**Selecting among crystals of space group Amm2 by Young's modulus**

The aim is to find, among 9 crystals of space group Amm2, one whose Young's modulus equals 34.2 GPa within 6.0 GPa. Candidates are calculated one at a time with SevenNet-l3i5, using SevenNet.

Earlier calculations give the volume per atom for every candidate, as listed in the following table.

| candidate | volume per atom (Å³) |
|---|---|
| HfCo3Ir3As4 | 14.53 |
| Sc2AlGaAs4 | 26.57 |
| Ta2NbCo3SiGe2 | 14.01 |
| TaNb2Co3SiGe2 | 14.05 |
| Y2AlRe2Sb | 21.29 |
| ZrTaSi4 | 15.82 |
| Ga4SbP3 | 22.76 |
| ZnCd2HgS4 | 24.81 |
| Ga4Bi3As | 30.99 |

Earlier results for crystals of space group Amm2 link a larger volume per atom to a lower Young's modulus in most cases, and the candidates are chosen accordingly.

The first candidate is ZrTaSi4, with a calculated Young's modulus of 184.6 GPa.

The value is too high. We therefore turn to Ga4Bi3As, whose volume per atom is larger at 30.99 Å³, and obtain 34.9 GPa.

The search is thus complete after two runs, with this crystal as the result.